Tuning the volume per atom of NbAl2Ni (I-4m2) by biaxial strain in the (001) plane

Aim: find the biaxial strain in the (001) plane at which NbAl2Ni (I-4m2) has a volume per atom of 14.87 Å³ (tolerance 0.03 Å³). Method: r2SCAN, run in VASP. Possible settings for the runs: -1.5, 0, +1.5 and +3 % only.

Run 1, at 0 %, gives 14.53 Å³. As the value is too low and stretching a crystal usually gives it more volume, the search moves to +3 %. This gives 14.87 Å³. That meets the target of 14.87 Å³ within tolerance. No further runs needed.